The aim is to find, among 9 crystals that contain hafnium, one with a formation energy of -1.6139 eV/atom within 0.1000 eV/atom. Candidates are calculated one after the other with mBEEF in VASP.

Earlier calculations give the mean nearest-neighbour distance for every candidate, as shown in the following table.

```
candidate  structure  mean nearest-neighbour distance (Å)
HfTi5Ge4        P4/m                               2.6001
Hf3TaN4       P4/mmm                               2.2016
HfInIrRu       F-43m                               2.7629
HfWO4        P-42_1m                               1.9802
La2MgHfO6         R3                               2.1185
MgSc2HfO6         R3                               2.0503
HfTi5Si4        P4/m                               2.5132
HfTlIrRu       F-43m                               2.7829
HfSiO4      I4_1/amd                               1.6993
```

Among crystals that contain hafnium, a larger mean nearest-neighbour distance has mostly gone with a higher formation energy in earlier results, and the search uses this as a guide. The first candidate is HfTi5Si4, with a formation energy of -0.7101 eV/atom. This is too high, so a crystal with a smaller mean nearest-neighbour distance is next: Hf3TaN4, with a mean nearest-neighbour distance of 2.2016 Å. It gives -1.5641 eV/atom. With a result inside the tolerance, this is the crystal sought, found after two runs.